Candidate by candidate, SevenNet-l3i5 calculations in SevenNet 0.13.0 test 13 crystals of three elements for a density within 0.300 g/cm³ of 4.247 g/cm³.

The mean atomic mass of every candidate is already known, as the table below lists.

```
candidate	mean atomic mass (u)
K3As5O9 (P31m)	37.41
TiGeO4 (P312)	30.75
MgCd2S3 (P3m1)	57.55
SrIrO3 (Cmcm)	65.57
YTaO4 (Cmmm)	55.64
LuTaO4 (P2/c)	69.99
LaAuSn (P6_3mc)	151.53
CuAu2Sn3 (R-3c)	135.60
TaVN2 (P-6m2)	64.98
Zr3SnO8 (C2/m)	43.36
ZrTaMo (Cmmm)	122.71
NiPdW2 (Pmmm)	133.20
Sr3SnO (Pm-3m)	79.51
```

Among crystals of three elements, a higher mean atomic mass mostly goes with a higher density, according to earlier results. The search uses this to pick its next candidate.

For CuAu2Sn3, the first candidate, the calculation returns 10.040 g/cm³.

Too high. We turn to LuTaO4, whose mean atomic mass is lower at 69.99 u, and obtain 9.226 g/cm³.

Since the value lies above the target, we choose TiGeO4 for its lower mean atomic mass, 30.75 u. Its result is 2.288 g/cm³.

A linear estimate from the last two results points to a mean atomic mass near 41.83 u. The closest candidate left is Zr3SnO8, at 43.36 u, which yields 5.471 g/cm³.

On a straight line, the target sits at a mean atomic mass around 38.51 u. We pick K3As5O9, whose mean atomic mass of 37.41 u comes closest, and obtain 2.974 g/cm³.

After five runs, the search ends without a match. The results so far and the rule that guides the search put the mean atomic mass of the wanted crystal between 37.41 u and 43.36 u, yet none of the untried candidates falls in that range. The closest result belongs to Zr3SnO8, at 5.471 g/cm³.